Among 11 crystals of 5 elements, a crystal is sought whose band gap equals 2.99 eV, within 0.10 eV. Each candidate is calculated in turn with r2SCAN in GPAW 26.7.0. Structural relaxation preceded the calculations and was carried out with PBEsol.

Listed below is the mean atomic mass of each candidate, known before the search.

```
candidate,structure,mean atomic mass (u)
AlNi2Cu2IrMo2,Pmmm,81.95
Zr4In2FeCo2Ni,Amm2,82.69
MgZnGeSnO6,R3,37.70
Ga2Tl2TeSe2S,Fmm2,108.23
CsCaHfNbO6,F-43m,54.04
Zn3Be3Te2Se3S,P31m,62.28
KLaHfTiO6,Pm,50.04
BaSr2TiMoO8,R3m,44.95
Ba2SrCdSiGe4,Cm,88.14
ScAlGa2In2N6,Cm,43.76
CsRbScTlCl6,F-43m,68.04
```

For crystals of 5 elements, earlier results indicate that the band gap is mostly smaller where the mean atomic mass is higher. This trend guides the choice.

For the first candidate, Zn3Be3Te2Se3S, the band gap comes out as 2.44 eV.

Too low a result leads to CsCaHfNbO6, a candidate with a lower mean atomic mass (54.04 u). The calculation gives 2.94 eV.

In total two runs were needed to find the crystal that was looked for.